For Cs2TeI6 (Fm-3m), the pressure is varied until the calculated change in volume per atom equals -8.9 % within 0.4 %. All runs use MACE-MPA-0 in MACE. Calculations are available only at the settings 0.5, 1, 1.5 and 2 GPa.

A first calculation at 0.5 GPa gives a value of -5.2 %.

First run: extreme setting, value too high. Only the settings on one side remain, so 1 GPa comes next. Result: -8.8 %.

This is close enough to the target of -8.9 %, and the search stops.